Finding the pressure at which ScGaO3 (R32) reaches a target lattice parameter c

We look for the pressure that brings the lattice parameter c of ScGaO3 (R32) to 13.840 Å (tolerance 0.020 Å), using PBE in the unnamed code. Runs are possible only at 0, 4, 8 and 16 GPa.

The first run, at 0 GPa, gives 14.090 Å. The value so far is too high. Since pressure usually shortens the lattice parameters, the next run uses 4 GPa. It gives 13.966 Å.

The last two runs, joined by a straight line, point to about 8.1 GPa. The next run, at 8 GPa, the nearest available setting, gives 13.849 Å. This lies within the tolerance, so the search ends after three runs.

The following table gives every run, in the order it was made.

```
pressure (GPa),c (Å)
0,14.090
4,13.966
8,13.849
```